## Which biaxial strain in the (111) plane gives ZrCu (CsCl type) the volume per atom we want

This search looks for the biaxial strain in the (111) plane that gives ZrCu (CsCl type) a volume per atom of 17.747 Å³, within 0.050 Å³. All runs use SevenNet-0 in SevenNet 0.13.0. The available settings are -3, -1.5, 0, +1.5 and +3 %, and no others can be run.

Starting at 0 %, we get 17.532 Å³.

So far the result is too low. The physics helps here: stretching a crystal usually gives it more volume. Following that, we go to +1.5 %, which gives 17.767 Å³.

With that, the result is inside the tolerance and no further runs are needed.